For BaSr3Sb2O (I4mm), a lattice parameter c of 17.721 Å is wanted, within 0.020 Å. The share of Sr replaced by Ca that gives it is found from HSE06 calculations in the unnamed plane-wave code. Calculations can be carried out at 0, 33.3, 66.7 and 100 %, and at no other settings.

The starting point is 0 %. There, 17.850 Å is found. Too high a value was returned by the first run. That run had been made at an extreme setting. For this reason the remaining candidates all lie on one side, and 33.3 % is taken next. The result is 17.734 Å. With this, the tolerance is met after two runs. No further runs are made.